### A target effective hole mass among crystals of three elements

Among 9 crystals of three elements, we search for one with an effective hole mass of 1.69 mₑ within 0.06 mₑ, calculating each candidate separately with revTPSS in VASP 6.6.1. All structures used here had first been relaxed with PBEsol.

For each candidate, the band gap was already available from earlier calculations:

| candidate | band gap (eV) |
|---|---|
| CsCu2Cl3 (Cmcm) | 2.11 |
| Ga3InN4 (Amm2) | 0.67 |
| TiSiO4 (Cmmm) | 1.21 |
| Zn2SeS (Cm) | 1.88 |
| InB3N4 (P-43m) | 3.41 |
| AlIn2As3 (Imm2) | 0.55 |
| FeTeS (Pmn2_1) | 0.43 |
| HfPbO3 (cubic perovskite) | 2.43 |
| TaNbN2 (Imm2) | 0.40 |

For crystals of three elements, earlier results show that a larger band gap mostly goes with a larger effective hole mass, and the choice of candidates followed this trend. For the first candidate, AlIn2As3, the result is 0.10 mₑ. Since the value is too low, the next candidate is CsCu2Cl3, with a larger band gap of 2.11 eV. Its result is 3.51 mₑ. A linear estimate from the last two results points to a band gap of about 1.28 eV. The closest remaining candidate is TiSiO4, with 1.21 eV, which gives 1.72 mₑ. The search stopped here, since this crystal gives the required value within the tolerance.